The search covers 14 crystals of space group P4/mmm for a density of 5.7 g/cm³, within 0.5 g/cm³. Each candidate is run separately with LDA in VASP 6.6.1.

Each candidate's mean atomic mass is known beforehand and listed below.

```
candidate  mean atomic mass (u)
ZnPt                        130
CdPt                        154
NaLu                         99
TaRu                        141
Ga2Cu                        68
LiF                          13
ZnAg                         87
CdPbS2                       96
FePt                        125
TiO                          32
HfTaN2                       97
Zr2SbN                       80
HgPt                        198
Ba2ScCuO4                    56
```

For crystals of space group P4/mmm, earlier results suggest that the density is mostly higher where the mean atomic mass is higher, so the choice follows the mean atomic mass.

Starting with HfTaN2, the calculated density is 15.0 g/cm³.

The result is too high. Next comes LiF, whose mean atomic mass is lower (13 u). It gives 1.9 g/cm³.

A straight line through the two latest results reaches the target at a mean atomic mass of about 37 u. Next is TiO, the closest left at 32 u, giving 3.5 g/cm³.

A straight line through the last two results puts the target at a mean atomic mass of about 58 u. Of those left, Ba2ScCuO4 comes nearest (56 u) and gives 5.7 g/cm³.

This crystal fits the target, so the search stops here.